Goal: a density of 7.43 g/cm³ for Ni3PdSi2Ge2 (Pm), within 0.01 g/cm³, set by biaxial strain in the (100) plane. All runs are PBEsol calculations in VASP 6.6.1. Only the following settings are available for runs: 0, +0.8, +1.6 and +2.4 %.

A first calculation at +1.6 % yields 7.49 g/cm³. Stretching a crystal usually lowers its density. As the value is too high, +2.4 % is the next setting to try. It gives 7.43 g/cm³. This is close enough to 7.43 g/cm³. The search is complete.